**Searching among crystals of three elements for a given minimum direct gap**

Among 11 crystals of three elements, we look for one whose minimum direct gap is 2.95 eV, allowing 0.10 eV. Each candidate's minimum direct gap is calculated in turn using r2SCAN+D4 in the unnamed plane-wave code. The geometries were taken from an earlier relaxation with r2SCAN, a method different from the one used here. Each candidate's mean atomic mass is known already. These values are listed below.

| candidate | structure | mean atomic mass (u) |
|---|---|---|
| In5As4P | Cm | 90.5 |
| In3AsP2 | Imm2 | 80.2 |
| ZnCd2S3 | C2 | 64.4 |
| AlAgO2 | R-3m | 41.7 |
| GaInO3 | C2/m | 46.5 |
| Zn2SeS | R3m | 60.4 |
| CuPN2 | I-42d | 30.6 |
| Ga7Sb4As3 | Cm | 85.7 |
| Mg4Zn3O7 | R-3m | 29.0 |
| MgZn4S5 | Imm2 | 44.6 |
| Al4GaAs5 | Cm | 55.2 |

Within crystals of three elements, those with a higher mean atomic mass have in earlier results mostly shown a smaller minimum direct gap, so the mean atomic mass serves as a guide when choosing among the candidates. ZnCd2S3 is calculated first, and its minimum direct gap is 1.79 eV. The result is too low, so we pick AlAgO2, which has a lower mean atomic mass of 41.7 u. Its calculation gives 3.38 eV. Taking the last two results as points on a straight line places the target at a mean atomic mass near 47.8 u. With 46.5 u, GaInO3 is the nearest remaining candidate. It gives 2.17 eV. A straight line through the last two results puts the target at a mean atomic mass of about 43.4 u. Of the candidates left, MgZn4S5 comes nearest with 44.6 u, and it gives 2.90 eV. This is the crystal we were looking for, so the search ends here after four runs.